**Tuning the minimum direct gap of ZnS (P6_3mc) by shear strain between [11-20] and [1-100]**

We want to find the shear strain between [11-20] and [1-100] at which the minimum direct gap of ZnS (P6_3mc) reaches 1.92 eV, within 0.01 eV. To answer this, we run calculations with LDA in GPAW. We first relax all structures with PBEsol and then carry out the calculations on them. We can only run the calculations at 0, +1.5, +3 and +4.5 %.

We begin with a run at 0 %, which gives 2.04 eV. I start at one end of the range, and the result is too high. This leaves settings on one side only. With +3 %, the value becomes 1.96 eV. We fit a straight line to the last two runs and find the target at roughly +4.5 %. Running at +4.5 %, the nearest available setting, gives 1.92 eV. The search stops here, with three runs in total, because this value matches 1.92 eV closely enough.